The task is to find, among 8 films that contain tin, a crystal with a surface energy of 1.0 J/m², give or take 0.1 J/m². We compute the candidates one by one with MACE-MPA-0 in MACE. For each candidate, the mean nearest-neighbour distance is known from earlier calculations:

```
candidate         crystal structure    film  mean nearest-neighbour distance (Å)
Si3GeSnC3(11-20)                R3m   6.7 Å                                 1.97
SnSiO4(100)                  Pmn2_1   8.9 Å                                 1.83
GeSn(100)                      C2/m   8.1 Å                                 2.70
CuAuSn(001)                  I4/mmm  13.0 Å                                 2.76
Ba2SnO4(001)                 I4/mmm   6.6 Å                                 2.31
TiSnO4(010)                    Cmmm  13.3 Å                                 1.98
Cu2AgSn(001)                   Cmcm   4.4 Å                                 2.67
Ag3Sn(001)                     Pmmn   5.3 Å                                 2.93
```

Earlier results show a trend for films that contain tin. A larger mean nearest-neighbour distance usually comes with a lower surface energy. We choose candidates with this in mind.

The search begins with CuAuSn(001). The result is 0.5 J/m². Too low. Next is Si3GeSnC3(11-20), whose mean nearest-neighbour distance is smaller, at 1.97 Å. The result is 1.0 J/m². This crystal fits, and the search is done after two runs.